## Target band gap of CsCaF3 (cubic perovskite): scan over biaxial strain in the (001) plane

At which biaxial strain in the (001) plane does the band gap of CsCaF3 (cubic perovskite) come to 6.96 eV, within 0.02 eV? Runs with PBEsol in VASP were made to find out. No runs were possible between or beyond the listed settings, which were -2, -1, 0, +1 and +2 %.

The first run, at 0 %, gave 7.06 eV. The value was too high. With only one run, the direction was unknown, so a second run followed at -1 %, giving 7.15 eV.

From the last two runs, a linear estimate pointed to about +1.1 %. At +1 %, the nearest setting available, the result was 6.95 eV. This was close enough to 6.96 eV, and the search was closed after three runs.